PBEsol calculations in the unnamed code are used to identify, among 12 crystals that contain zirconium, a crystal whose formation energy equals −0.7807 eV/atom within 0.1000 eV/atom. One candidate is calculated at a time. Below, the candidates are given with the mean nearest-neighbour distance known from earlier calculations.

| candidate | structure | mean nearest-neighbour distance (Å) |
|---|---|---|
| Zr3N4 | I-43d | 2.06 |
| ZrTi5N6 | C2/m | 2.08 |
| ZrHfPb2O6 | Fm-3m | 2.23 |
| Zr2CN | R-3m | 2.30 |
| BaZrO3 | cubic perovskite | 2.26 |
| ZrIr6Si3Ge3 | P-6m2 | 2.49 |
| ZrHfNb2N4 | Cmmm | 2.22 |
| Zr3HfAl2C2 | P3m1 | 2.45 |
| Zr2Si | I4/mcm | 2.74 |
| Cs2ZrF6 | Fm-3m | 2.29 |
| Li4ZrCO6 | C2 | 1.69 |
| Zr4C3O | Cmmm | 2.30 |

For crystals that contain zirconium, it is known from earlier results that the formation energy is mostly higher where the mean nearest-neighbour distance is larger. This relation is applied when candidates are chosen.

Zr2CN is calculated first and gives −1.4759 eV/atom.

The value falls short of the target, so a candidate with a larger mean nearest-neighbour distance is chosen. For ZrIr6Si3Ge3 (2.49 Å), −0.3840 eV/atom is obtained.

The target is estimated at a mean nearest-neighbour distance of about 2.42 Å by a straight line through the last two points, and Zr3HfAl2C2, with 2.45 Å, is the closest remaining choice. It gives −0.7188 eV/atom.

This crystal is therefore the one sought, and the search was ended after three runs.